**Matching a target formation energy within a set of crystals of space group C2**

Which of 10 crystals of space group C2 has a formation energy of -2.60 eV/atom, within 0.10 eV/atom? To find out, we calculate the formation energy for one candidate after another with MACE-MPA-0 in MACE. We start from the volume per atom of each candidate, which earlier calculations provide, as shown in the following table.

```json
[
  {"candidate": "AuPdSn4Bi4", "volume per atom (Å³)": 28.030},
  {"candidate": "TiVSi2Ge2", "volume per atom (Å³)": 14.339},
  {"candidate": "Ge3Sn3N8", "volume per atom (Å³)": 13.485},
  {"candidate": "Si3Sn", "volume per atom (Å³)": 21.532},
  {"candidate": "ZrTiSi2Ge2", "volume per atom (Å³)": 16.133},
  {"candidate": "Al3AsP2O12", "volume per atom (Å³)": 14.255},
  {"candidate": "SiGeS2O2", "volume per atom (Å³)": 19.287},
  {"candidate": "SrCaZr2Nb4O16", "volume per atom (Å³)": 12.585},
  {"candidate": "HfSiGeSnO8", "volume per atom (Å³)": 19.322},
  {"candidate": "Zr6HfGeO16", "volume per atom (Å³)": 11.592}
]
```

To pick candidates, we rely on what earlier results for crystals of space group C2 show: those with a larger volume per atom mostly also have a higher formation energy. For Zr6HfGeO16, the first candidate, the calculation yields -3.32 eV/atom. Below target. The next choice is Al3AsP2O12, with a larger volume per atom of 14.255 Å³. Its result is -2.60 eV/atom. With this result the search is complete, as this crystal is the one we set out to find.